Among 16 crystals of space group C222, we look for one with a longitudinal speed of sound of 3.081 km/s, within 0.200 km/s. The longitudinal speed of sound is calculated with PET-OMAD-S in UPET for one candidate after another. Below is the mean nearest-neighbour distance of each candidate, taken from earlier calculations.

| candidate | mean nearest-neighbour distance (Å) |
|---|---|
| NbV2Si6 | 2.488 |
| Al8Cu3Ir | 2.529 |
| PdPtSn8 | 2.782 |
| WMo2Si6 | 2.553 |
| Sr3CaSi8 | 2.586 |
| Ti2TaSi6 | 2.540 |
| W2MoSn6 | 2.879 |
| AlGa2In2N5 | 1.990 |
| Mg3CuAg4 | 2.761 |
| HfTa2Si6 | 2.581 |
| AlGa2In3P6 | 2.417 |
| Nb8CN5 | 2.152 |
| Si3GeC2 | 2.004 |
| ZrHfTi2Si4Ge4 | 2.629 |
| ZrTi2TaSi4Ge4 | 2.589 |
| AuPdSn8 | 2.793 |

To choose the next candidate, we use a trend seen in earlier results for crystals of space group C222: where the mean nearest-neighbour distance is larger, the longitudinal speed of sound is mostly lower.

1. We begin with AlGa2In3P6, for which the calculation gives 5.258 km/s.
2. This is too high, so we turn to a crystal with a larger mean nearest-neighbour distance: Mg3CuAg4, whose mean nearest-neighbour distance is 2.761 Å. It gives 4.074 km/s.
3. Since we are above the target, we choose a crystal with a larger mean nearest-neighbour distance. AuPdSn8, at 2.793 Å, gives 2.977 km/s.

That is close enough to the target of 3.081 km/s, so this crystal is our answer.